The question is which of 10 films that contain oxygen has an ionisation energy of 5.184 eV, within 0.100 eV. Candidates were calculated one after another with HSE06 using the unnamed code.

For each candidate, the band gap is known from previous calculations and is shown in the table below.

| candidate | crystal structure | film | band gap (eV) |
|---|---|---|---|
| Sc6TeO12(10-11) | R-3 | 11.8 Å | 4.73 |
| K2Ge2Pb2O7(10-10) | P-3 | 10.0 Å | 3.62 |
| ZnGeO3(001) | Pnma | 10.0 Å | 3.15 |
| Ca2PtO4(100) | Pbam | 11.4 Å | 1.62 |
| CaWO4(101) | I4_1/a | 4.7 Å | 6.61 |
| LaZnPO(101) | P4/nmm | 3.6 Å | 2.63 |
| GaBiTeO6(11-20) | P312 | 10.4 Å | 3.58 |
| TeO2(100) | P2_12_12_1 | 6.4 Å | 3.76 |
| SrO2(100) | Cmcm | 7.7 Å | 3.88 |
| ScHfTaO6(100) | P4_2nm | 9.6 Å | 5.34 |

Earlier results for films that contain oxygen show that those with a larger band gap mostly have a higher ionisation energy. This relation was used to guide the choice of candidates. A value of 7.830 eV was obtained for the first candidate, GaBiTeO6(11-20). The target having been exceeded, Ca2PtO4(100) was chosen for its smaller band gap of 1.62 eV. Its calculation gave 5.194 eV. This crystal was therefore identified as the one sought, after two runs.